# Finding the share of S replaced by Se that gives FeCo8S8 (Fm-3m) the density of states near the Fermi level we want

Our task is to find the share of S replaced by Se at which FeCo8S8 (Fm-3m) has a density of states near the Fermi level of 0.563 states/eV per atom, within 0.005 states/eV per atom. We shall do this by running PBEsol calculations in GPAW 26.7.0. You cannot pick any setting you like, though. A run can be carried out at 0, 37.5, 50, 75 and 100 % only.

The first run, at 50 %, gives 0.532 states/eV per atom. This is below the target. To see which way to move, we need a second run, so we try 0 % and get 0.442 states/eV per atom. Using a linear estimate based on the last two runs, the target should lie at about 67 %. We try 75 %, the nearest available setting, which gives 0.561 states/eV per atom. That falls within the tolerance, and the search is complete.